The aim is to find, among 15 films with (110) faces, a crystal whose ionisation energy is 7.48 eV to within 0.10 eV. Candidates were calculated one after another using HSE06@PBE in GPAW. Structural relaxation was carried out beforehand with r2SCAN, and the resulting structures were used without further change.

Values of the band gap from earlier calculations are available for all candidates and are shown in the table.

| candidate | crystal structure | film | band gap (eV) |
|---|---|---|---|
| Si2N2O(110) | Cmc2_1 | 9.4 Å | 5.169 |
| SiGe(110) | zinc blende | 11.8 Å, H-capped | 1.571 |
| Sr2HfSiO6(110) | Fm-3m | 10.9 Å | 2.903 |
| SrCaOsH6(110) | F-43m | 10.4 Å | 3.054 |
| InAgS2(110) | Pna2_1 | 10.6 Å | 1.821 |
| Nb2O5(110) | C2/m | 3.7 Å | 4.536 |
| Al2AsP(110) | Pmn2_1 | 3.4 Å | 3.470 |
| SnSeS(110) | Imma | 10.6 Å | 1.363 |
| MgPb2Te2Se(110) | I4mm | 12.6 Å | 0.994 |
| BN(110) | zinc blende | 7.6 Å | 3.941 |
| BaSe(110) | rock salt | 11.6 Å | 2.363 |
| ZrSeS(110) | Imma | 5.3 Å | 2.179 |
| MgSnAs2(110) | I-42d | 10.8 Å | 1.400 |
| SiO2(110) | rutile | 14.8 Å | 5.996 |
| Zn3SO2(110) | Cmc2_1 | 15.3 Å | 3.074 |

For films with (110) faces, earlier results indicate that the ionisation energy is mostly higher where the band gap is larger. The choice of candidates follows this tendency.

1. The value obtained for Sr2HfSiO6(110), the starting candidate, is 6.33 eV.
2. As the result falls short of the target, the search moves to a larger band gap. The next candidate, BN(110) (3.941 eV), yields 7.49 eV.

The result falls within the tolerance, so this crystal is the one that was looked for, and the search ends after two runs.